# Setting the volume per atom of SnSiO4 (Cmmm) by varying the biaxial strain in the (001) plane

The volume per atom of SnSiO4 (Cmmm) depends on the biaxial strain in the (001) plane. Runs with PW91 in Quantum ESPRESSO are used to find where it comes to 10.131 Å³, within 0.010 Å³. Runs can only be done at -1.5, -1, -0.5 and 0 %. Nothing in between is available.

At 0 %, the first calculation yields 10.204 Å³.

We know that stretching a crystal usually gives it more volume. With the value so far too high, the next setting to try is -0.5 %. It gives 10.136 Å³. That is close enough to the target of 10.131 Å³, so the search stops here after two runs.